### Finding a target electron affinity among films with (11-20) faces that contain sulfur

Among 15 films with (11-20) faces that contain sulfur, we look for an electron affinity of 3.618 eV, within 0.080 eV. Calculations with PBE0@PBE in GPAW 26.7.0 test the candidates one after another. The structures were relaxed beforehand with PBEsol, a different method.

Each candidate has a known band gap. These values come from earlier calculations and are listed below.

| candidate | crystal structure | film | band gap (eV) |
|---|---|---|---|
| Zn3Hg2TeS4(11-20) | – | 8 Å, Te at the surface | 3.1 |
| BeCdSeS(11-20) | R3m | 3.9 Å | 4.5 |
| BaHfS3(11-20) | P3m1 | 4.4 Å | 4.6 |
| CdS(11-20) | wurtzite | 8.3 Å | 3.5 |
| Zn3SeS2(11-20) | P3m1 | 5.8 Å | 4.0 |
| Zn3Hg2SeS4(11-20) | – | 8 Å, Se at the surface | 3.1 |
| AlInS3(11-20) | R3c | 6.3 Å | 2.9 |
| Li2Ga2TeS3(11-20) | – | 8 Å, Te at the surface | 3.4 |
| Ge3TeSeS(11-20) | P3m1 | 5.9 Å | 1.6 |
| K2SBr2O5(11-20) | – | 12 Å, S at the surface | 5.1 |
| Be2CdHgS4(11-20) | P3m1 | 7.5 Å | 3.5 |
| Zn3Hg2S5(11-20) | – | 8 Å, S at the surface | 3.1 |
| BaAg2S2(11-20) | P-3m1 | 6.5 Å | 2.9 |
| Li2Ga2SeS3(11-20) | – | 8 Å, Se at the surface | 3.8 |
| GaInS3(11-20) | R3c | 9.5 Å | 2.6 |

Earlier results for films with (11-20) faces that contain sulfur show a trend. Those with a larger band gap mostly have a smaller electron affinity. This guides the choice. Candidate one is BeCdSeS(11-20). Its calculated electron affinity is 2.777 eV. Below target, so the search turns to a smaller band gap. CdS(11-20) has 3.5 eV and gives 3.633 eV. That is close enough to 3.618 eV. The search ends after two runs.